Which thickness of a film with (101) faces brings the mean nearest-neighbour distance of SiO2 (rutile) to 1.72 Å, give or take 0.01 Å? The answer comes from PBEsol calculations in GPAW 26.7.0. No values are stored for settings other than 4.5, 6.8, 9 and 11.3 Å.

At 6.8 Å, the starting run gives 1.67 Å. Too low so far. A single point cannot tell which way the value moves, so another run is made at 9 Å, giving 1.70 Å. That step moved in the right direction without reaching the target. A run at 11.3 Å, further on, gives 1.72 Å. That result is close enough to 1.72 Å, and the search stops after three runs.

All runs from the description above are collected here in the order of execution.

```
thickness (Å)  mean nearest-neighbour distance (Å)
6.8                                           1.67
9                                             1.70
11.3                                          1.72
```